# Matching a set mean nearest-neighbour distance within crystals that contain niobium

Which of the 12 crystals that contain niobium reaches a mean nearest-neighbour distance of 2.499 Å, within 0.030 Å, follows from calculations with MS2 in VASP 6.6.1, run for one candidate at a time.

Each candidate comes with a known mean atomic mass, given below.

\begin{tabular}{lrr}
\hline
candidate & structure & mean atomic mass (u) \\
\hline
NbMo2 & P4/mmm & 94.94 \\
TiNbGeC & R3m & 56.35 \\
Ta2Nb3N5 & R-3m & 71.07 \\
Nb3Sn & Pm-3n & 99.36 \\
TiNbN2 & P-6m2 & 42.20 \\
NbS & NiAs type & 62.48 \\
K4Ta3NbS12 & R3m & 58.84 \\
NbZn2 & cubic Laves & 74.56 \\
NbWSiGe & Pmm2 & 94.37 \\
NaNbO3 & cubic perovskite & 32.78 \\
NbWO4 & I-4m2 & 56.79 \\
NaLiNb2O6 & R3 & 31.17 \\
\hline
\end{tabular}

The search relies on a trend from earlier results for crystals that contain niobium: where the mean atomic mass is higher, the mean nearest-neighbour distance is mostly larger as well. The first candidate is NbS. Its mean nearest-neighbour distance is 2.531 Å. That is too high, so the next candidate has a lower mean atomic mass: K4Ta3NbS12, with a mean atomic mass of 58.84 u. It gives 2.503 Å. This crystal meets the target of 2.499 Å, so no further candidate follows.